Calculations with LDA in CP2K were used to find, among 10 films that contain arsenic, one whose electron affinity is 5.174 eV, within 0.040 eV. One candidate was calculated at a time. The crystal structures had been relaxed with PBEsol before these calculations were made. From earlier calculations, the following values of band gap are available for the candidates:

```json
[
  {"candidate": "ScAlIn2As4(11-20)", "crystal structure": "P3m1", "film": "8.4 Å", "band gap (eV)": 1.2},
  {"candidate": "Al4InAs2P3(100)", "crystal structure": "Imm2", "film": "6.0 Å", "band gap (eV)": 0.2},
  {"candidate": "MgCd2AsP(11-20)", "crystal structure": "P3m1", "film": "4.2 Å", "band gap (eV)": 0.9},
  {"candidate": "Al4Sb3As(010)", "crystal structure": "Cm", "film": "10.7 Å", "band gap (eV)": 0.5},
  {"candidate": "Al5As4P(100)", "crystal structure": "I-4", "film": "4.5 Å", "band gap (eV)": 0.7},
  {"candidate": "Ga4SbAsP2(010)", "crystal structure": "Cm", "film": "8.0 Å", "band gap (eV)": 0.9},
  {"candidate": "Al4AsP3(11-20)", "crystal structure": "R3m", "film": "9.8 Å", "band gap (eV)": 0.8},
  {"candidate": "AlGaAsN(11-20)", "crystal structure": "P3m1", "film": "7.0 Å", "band gap (eV)": 0.9},
  {"candidate": "Al2Ga2InAs5(11-20)", "crystal structure": "R3m", "film": "4.1 Å", "band gap (eV)": 1.7},
  {"candidate": "Al6As5P(010)", "crystal structure": "Cm", "film": "6.0 Å", "band gap (eV)": 0.3}
]
```

Earlier results for films that contain arsenic show that those with a larger band gap mostly have a smaller electron affinity, and this was used to guide the choice of candidates.

The search was started with Ga4SbAsP2(010), which gave 4.220 eV. Too low a result was obtained, and the next candidate, Al4InAs2P3(100), was picked for its smaller band gap of 0.2 eV. Its result is 5.190 eV. With this value the target of 5.174 eV is reached within the tolerance, and this crystal was taken as the answer after two runs.